The aim was to find the thickness of a hydrogen-capped film with (001) faces for which the band gap of Si (diamond) equals 2.45 eV within 0.07 eV. All runs used PBE in CP2K 2026.2. Calculations are available only at the following settings: 4.1, 9.6, 15 and 20.5 Å.

We began at 15 Å, which yields 1.16 eV. The value falls short of the target. To establish the direction of change, a second calculation was performed at 4.1 Å, yielding 2.41 eV. The result is within the tolerance, so no further runs were required.